Among 13 crystals that contain niobium, I looked for one with a formation energy of -1.616 eV/atom, give or take 0.100 eV/atom. Each candidate was calculated separately with PBEsol in VASP. From earlier calculations we already know the mean nearest-neighbour distance of every candidate:

\begin{tabular}{lrr}
\hline
candidate & structure & mean nearest-neighbour distance (Å) \\
\hline
TiTaNb2Al8 & Cm & 2.7008 \\
LaNbSiGeO8 & I-4m2 & 1.7919 \\
HfTiNb2N4 & P2/m & 2.1605 \\
Ta2Nb2WMoP6 & Amm2 & 2.4767 \\
Y2TaNbO8 & P1 & 2.0285 \\
HfNb3Ge4 & Pmmn & 2.6449 \\
Nb3CN2 & C2/m & 2.1842 \\
HfTiTaNbB8 & Pmmm & 1.9855 \\
TaNbO4F2 & Pmma & 1.9533 \\
TiNbRu2O8 & P2/m & 1.9675 \\
ZrNb2C & P6\_3/mmc & 2.4074 \\
LuNbPb2O6 & P4/mmm & 2.1688 \\
NbMoSi4 & Cmme & 2.6233 \\
\hline
\end{tabular}

For crystals that contain niobium, earlier results suggest that those with a larger mean nearest-neighbour distance mostly have a higher formation energy too. That helps narrow down which candidate to try. First up: Ta2Nb2WMoP6, with a formation energy of -0.913 eV/atom. Too high. Moving to a smaller mean nearest-neighbour distance, the next candidate is Nb3CN2 (2.1842 Å), which gives -1.044 eV/atom. That's too high, so next is a crystal with a smaller mean nearest-neighbour distance: Y2TaNbO8, at 2.0285 Å. It gives -3.267 eV/atom. A straight-line fit to the last two points suggests a mean nearest-neighbour distance of about 2.1441 Å. That makes HfTiNb2N4 (2.1605 Å) the best remaining pick, and it comes out at -1.603 eV/atom. It's within the tolerance, so this is the one. Total: four runs.